Target: a Fermi velocity of 4.531 ×10⁵ m/s, with a tolerance of 0.300 ×10⁵ m/s, from a pool of 11 crystals that contain lithium. We calculate candidates one by one with PBE in ABINIT. We used structures already relaxed with PBEsol and did not relax them again. Here is the mean atomic mass of every candidate, which we know beforehand.

\begin{tabular}{lrr}
\hline
candidate & structure & mean atomic mass (u) \\
\hline
LiInAg2 & Heusler & 84 \\
LiMgSn & half-Heusler & 50 \\
LiTiO2 & R-3m & 22 \\
LiC & P6\_3/mmc & 9 \\
LiC & WC type & 9 \\
LiAlAg2 & Heusler & 62 \\
LiMoO2 & R-3m & 34 \\
LiWO2 & R-3m & 56 \\
LiAg2Sn & Heusler & 85 \\
LiZrPt2 & Heusler & 122 \\
LiC & rock salt & 9 \\
\hline
\end{tabular}

We can use what is known for crystals that contain lithium. In earlier results, those with a higher mean atomic mass mostly had a higher Fermi velocity, so that is how we pick. For LiWO2, the first candidate, the Fermi velocity is 8.217 ×10⁵ m/s. That is too high, so the next pick has a lower mean atomic mass: LiC (P6_3/mmc), at 9 u. It gives 4.451 ×10⁵ m/s. That matches the target 4.531 ×10⁵ m/s within the tolerance, so this is the crystal we wanted.